Density of Ti3NbSi2Ge2 (Pmmm) as a function of pressure

I wanted to know at which pressure the density of Ti3NbSi2Ge2 (Pmmm) reaches 5.882 g/cm³, within 0.030 g/cm³. I answered this with calculations using PBEsol in CP2K. My runs can be set up at 0, 4, 8 and 16 GPa and nowhere else.

A first calculation at 8 GPa gives 6.231 g/cm³.
The current value is too high. From physics, pressure raises the density. The next setting is therefore 0 GPa, and there the value is 5.898 g/cm³.
With this result the search is finished, after two runs in total.